## Finding the strain along [100] under uniaxial stress at which YScAl2N4 (Pmm2) reaches a target minimum direct gap

The task is to tune the strain along [100] under uniaxial stress for YScAl2N4 (Pmm2) until its minimum direct gap is 1.91 eV, give or take 0.01 eV. Each run is an HSE06 calculation in VASP. The atomic positions and cells were first relaxed with PBEsol. The setting is limited to a fixed set. It can take -4.5, -3, -1.5 and 0 %, and nothing in between.

Starting at -1.5 % gives 1.98 eV.

The result lies above the target. To see which way to move, we run at -3 %. The value there is 1.91 eV. The tolerance is met, and no further run is needed.